We look for the share of O replaced by N that brings the lattice parameter c of Si3GeO8 (C2/m) to 4.2626 Å, within 0.0006 Å, calculating each setting with PBEsol in VASP. The settings available for the runs are 0, 4.17, 6.25 and 12.5 %, and no others.

We start at 0 % and get 4.2554 Å. The value from the first run, made at the extreme setting, is too low. With only one direction left, we take 4.17 % next. The result is 4.2605 Å. From the last two runs, a linear estimate points to 5.9 %. Rounding to the nearest available setting, we run at 6.25 % and obtain 4.2627 Å. That is within the tolerance, and the search ends after three runs.